How to search crystals of space group C2/m for a target minimum direct gap

We have 13 crystals of space group C2/m, and we want to find one with a minimum direct gap of 1.12 eV, within 0.10 eV. The minimum direct gap is calculated with PBE in VASP, one candidate at a time. For each candidate, the formation energy is already known from earlier calculations. The table that follows lists them.

```
candidate,formation energy (eV/atom)
Li7InO4,-1.43
YScBN3,-1.20
Sr2HfTiO6,-3.27
GaBiO3,-1.38
YSc6GaN8,-1.60
Mn4HgO8,-1.53
V2CdO6,-2.12
MgZnSiO4,-2.34
Ge3Sn2Te5,-0.15
AlInS3,-0.74
Mg2Ti3O8,-2.95
NaSc2AuO4,-2.50
CaZn2SnO4,-1.53
```

When we choose among the candidates, a pattern from earlier results helps. In crystals of space group C2/m, those with a higher formation energy mostly have a smaller minimum direct gap.

Our first choice is YSc6GaN8, and the calculation gives 0.32 eV.

Too low. So the next pick has a lower formation energy. MgZnSiO4, with -2.34 eV/atom, gives 3.12 eV.

To bring the value down, a crystal with a higher formation energy is needed. V2CdO6, with a formation energy of -2.12 eV/atom, gives 2.50 eV.

Here the search stops without a result. If we follow the rule that guided it and look at the values gathered so far, the formation energy we are after should be between -2.12 eV/atom and -1.60 eV/atom. No untried candidate sits inside those bounds. Of all the crystals we computed in three runs, YSc6GaN8 came closest, with a value of 0.32 eV.